The aim here is to find the biaxial strain in the (001) plane at which SiGe (I-4m2) attains a volume per atom of 21.088 Å³, to within 0.030 Å³. The answer comes from calculations with Tersoff, run in LAMMPS 22 Jul 2025. Within this study, a crystal can be computed at -2.4, -1.6, -0.8 and 0 % only.

A first calculation at 0 % yields 21.276 Å³. It is well established that stretching a crystal usually gives it more volume. As the current result was too high, the setting -1.6 % was the sensible next choice, and it returned 20.888 Å³. A straight line through the previous two results meets the target at approximately -0.78 %. Running at the nearest available setting, -0.8 %, gives 21.081 Å³. That is close enough to the target of 21.088 Å³, so the search stops after three runs.